Selecting from crystals that contain lanthanum by bulk modulus

We have 10 crystals that contain lanthanum and want one with a bulk modulus of 93.0 GPa, give or take 5.0 GPa. The bulk modulus is obtained from r2SCAN calculations in VASP, for one candidate after another.

The following table collects the formation energy of the candidates, as found in earlier calculations.

<table>
<tr><th>candidate</th><th>formation energy (eV/atom)</th></tr>
<tr><td>LaIn (CsCl type)</td><td>−0.652</td></tr>
<tr><td>La3In (Cu3Au type)</td><td>−0.391</td></tr>
<tr><td>LaAl2 (cubic Laves)</td><td>−0.549</td></tr>
<tr><td>LaCuO3 (cubic perovskite)</td><td>−2.280</td></tr>
<tr><td>LaMg3 (Fm-3m)</td><td>−0.155</td></tr>
<tr><td>La2PN (P4/mmm)</td><td>−1.414</td></tr>
<tr><td>LaNbSiGeO8 (I-4m2)</td><td>−2.754</td></tr>
<tr><td>LaPb3 (Cu3Au type)</td><td>−0.561</td></tr>
<tr><td>LaAg (CsCl type)</td><td>−0.272</td></tr>
<tr><td>LaLuO3 (P3m1)</td><td>−3.741</td></tr>
</table>

Among crystals that contain lanthanum, a higher formation energy has mostly gone together with a lower bulk modulus in earlier results, and we use this to choose.

Our first choice is LaPb3. Its bulk modulus is 52.4 GPa.

Since this falls short, we choose a candidate with a lower formation energy, namely La2PN (−1.414 eV/atom). Its result is 92.2 GPa.

That matches 93.0 GPa within the tolerance, so this crystal is the one sought, found after two runs.